### Screening crystals of four elements for a given volume per atom

The aim is to find, among 13 crystals of four elements, a crystal with a volume per atom of 29.38 Å³, to within 0.30 Å³. Each candidate is calculated in turn with Stillinger-Weber in LAMMPS. The table shows the mean atomic mass, which is known for all candidates.

| candidate | structure | mean atomic mass (u) |
|---|---|---|
| ZnHg2Te2Se | Imm2 | 133.46 |
| Cd6TeSe3S2 | P3m1 | 91.92 |
| Zn5Cd2SeS6 | R3m | 58.79 |
| ZnCd3Te2Se2 | Pm | 101.97 |
| Zn2Cd2SeS3 | Pmm2 | 66.34 |
| ZnCd4Se2S3 | R3m | 76.91 |
| Cd4Hg4Te7Se | P3m1 | 139.01 |
| Zn8Te5Se2S | Pm | 84.44 |
| Zn3Cd3Te4Se2 | P3m1 | 100.14 |
| ZnCd3Se3S | Pm | 83.95 |
| Hg8Te4Se3S | P3m1 | 149.01 |
| Zn8TeSe3S4 | Pm | 63.49 |
| Zn4TeSe2S | Ama2 | 72.39 |

Within crystals of four elements, earlier results link a higher mean atomic mass to a larger volume per atom in most cases. I let this steer the search.

1. The search begins with Zn2Cd2SeS3, with a volume per atom of 22.93 Å³.
2. The result is below the target. Next is ZnHg2Te2Se, whose mean atomic mass is higher at 133.46 u. It gives 29.83 Å³.
3. The result is above the target. Next is ZnCd3Te2Se2, whose mean atomic mass is lower at 101.97 u. It gives 29.35 Å³.

This is the crystal I was looking for, so the search ends here.